**On locating a prescribed Debye temperature among crystals that contain yttrium**

A Debye temperature of 509.2 K, within 10.0 K, is to be found among 10 crystals that contain yttrium. Calculations with WC in SIESTA 5.4.2 are carried out for one candidate at a time.

For each candidate, the mean nearest-neighbour distance has already been calculated. The values are given below.

\begin{tabular}{lrr}
\hline
candidate & structure & mean nearest-neighbour distance (Å) \\
\hline
YAg & CsCl type & 3.0945 \\
YN & rock salt & 2.4323 \\
Y2ZnRh & P4/mmm & 2.9667 \\
LiYS2 & R-3m & 2.7017 \\
RbYS2 & R-3m & 2.8833 \\
Y2GaN3 & I4/mmm & 2.2092 \\
KYS2 & R-3m & 2.8455 \\
NaYS2 & R-3m & 2.7728 \\
Na2YTe2F & Cmmm & 2.7131 \\
Li2LuYF8 & I-4 & 1.9648 \\
\hline
\end{tabular}

Among crystals that contain yttrium, earlier results indicate that the Debye temperature is mostly lower where the mean nearest-neighbour distance is larger. The candidates are selected with this in mind.

The search begins with Y2ZnRh, and its Debye temperature is found to be 266.2 K. The value is too low. The next candidate is therefore YN, whose mean nearest-neighbour distance is smaller, at 2.4323 Å, and for which 626.7 K is obtained. A straight line through the last two points meets the target at a mean nearest-neighbour distance of about 2.6065 Å. The candidate nearest to this among those left is LiYS2 (2.7017 Å), which gives 393.5 K. It is expected, on the evidence of the completed runs and of the search rule, that the wanted crystal has a mean nearest-neighbour distance between 2.4323 Å and 2.7017 Å. No untried candidate is found in this interval, so the search ends here. Of the crystals computed, LiYS2 came closest, with 393.5 K.